Which of the crystals of space group P4mm has the elastic constant C13 we are after

To find which of 8 crystals of space group P4mm reaches an elastic constant C13 of 64.79 GPa (within 4.00 GPa), I calculated candidates one after the other using PET-OMAD-S in UPET 0.3.1.

From calculations done before, the volume per atom of each candidate is as follows:

| candidate | volume per atom (Å³) |
|---|---|
| SrCd2AsP | 27.12 |
| Na2Zn2SiSe | 20.39 |
| SrHg2AsP | 27.35 |
| Nb2V2CN3 | 9.72 |
| ScAl2InN4 | 10.27 |
| KTi2PC | 21.51 |
| SrZn2AsP | 23.40 |
| WSeO6 | 13.01 |

Earlier results for crystals of space group P4mm show that those with a larger volume per atom mostly have a lower elastic constant C13, so I used that to guide the choice.

1. First up was KTi2PC, with a result of 18.54 GPa.
2. Since the result was too low, I moved to a crystal with a smaller volume per atom, Na2Zn2SiSe (20.39 Å³), and got 22.00 GPa.
3. Too low, so I picked WSeO6, whose volume per atom of 13.01 Å³ is smaller. Its result was 62.63 GPa.

That matches the target of 64.79 GPa, so the search among the crystals ended here after three runs.